Among 8 sheets that contain cadmium, we look for an effective electron mass of 0.31 mₑ, within 0.01 mₑ, and run rev-vdW-DF2 in VASP 6.6.1 on one candidate at a time.

Previous calculations supply the minimum direct gap for each candidate, listed here.

| candidate | form | minimum direct gap (eV) |
|---|---|---|
| CdCl2 | 3 layers | 3.5 |
| CdMoTeO6 | single layer | 3.3 |
| CdPb3O4 | 2 layers | 1.6 |
| CdPTe3 | 2 layers | 0.6 |
| CdH2O2 | 3 layers | 1.8 |
| CdPSe3 | 2 layers | 1.4 |
| Cd3Br4Cl2 | 2 layers | 3.1 |
| CdSnI3Br | single layer | 2.3 |

Among sheets that contain cadmium, a larger minimum direct gap mostly goes with a larger effective electron mass, according to earlier results. The search uses this to pick the next candidate.

The search starts with CdPTe3 and yields 0.11 mₑ.

The result falls short of the target. We therefore pick CdPSe3, whose minimum direct gap is larger at 1.4 eV, and obtain 0.14 mₑ.

Too low. The next candidate, CdH2O2, has a larger minimum direct gap (1.8 eV) and yields 0.31 mₑ.

It is the crystal the search is after, so no further candidate is checked.